The aim here is a mean nearest-neighbour distance of 1.756 Å for Zn2SiO4 (I-42d), to within 0.001 Å, by adjusting the biaxial strain in the (001) plane. Each trial is a calculation with PBE in VASP. It helps to keep in mind that the calculations cover just -1.5, -0.75, 0, +0.75 and +1.5 %, and nothing beyond these settings.

At 0 %, the starting point, the result is 1.751 Å. It is known that stretching a crystal usually moves its atoms apart. Because the result obtained so far is too low, the next run uses +0.75 %, and it yields 1.753 Å. The last two points, joined by a straight line, suggest about +1.88 %. So the next run is at +1.5 %, the nearest setting, with a result of 1.756 Å. That result lies within the tolerance, and the search ends here, after three runs.